The aim of this part of the work was to locate the biaxial strain in the (001) plane for which the density of TiNbCo6 (P4/mmm) equals 9.216 g/cm³ within a tolerance of 0.010 g/cm³. The calculations were carried out with PBEsol in VASP 6.6.1. Since runs are possible only at -1.5, -0.75, 0, +0.75 and +1.5 %, the answer is restricted to these values.

The search started from 0 %, which gives a value of 9.152 g/cm³. It is known that stretching a crystal usually lowers its density. As the current result was too low, this pointed to −1.5 % as the next setting, and the run there gave 9.280 g/cm³. A straight line through the last two results reaches the target at about −0.75 %. The nearest available setting is −0.75 %, which gives 9.215 g/cm³. With 9.215 g/cm³ at −0.75 %, the target is met, and the search was completed in three runs.